The task was to find, by calculation with PBEsol in GPAW with local orbitals, the biaxial strain in its plane at which PtPI (single layer) has a minimum direct gap of 1.472 eV within 0.020 eV. Keep in mind that we can run it at 0, +1, +2 and +4 %, and at no other setting.

At 0 %, the first calculation gave 1.561 eV. Next comes +1 %, with a result of 1.474 eV. The reason for this choice is that the first run, at an end of the available settings, gave a value that was too high, which leaves only one side open. That meets the target within the tolerance, so there was no need to go further. In all, the search used two runs.